This section determines the share of Sr replaced by Ca at which the lattice parameter b of Sr2LiPt (Cm) reaches 4.3558 Å, within 0.0060 Å. The question is answered by calculations with PET-OMat-S in UPET. Results can be obtained at 0, 33.3, 50, 83.3 and 100 %, and at no other settings.

A first calculation is carried out at 0 % and returns 4.4295 Å. A result above the target at the outermost setting leaves only one direction open for the search. The calculation proceeds to 50 %, which gives 4.3589 Å. The result is therefore close enough to the target of 4.3558 Å, and the search ends after two runs.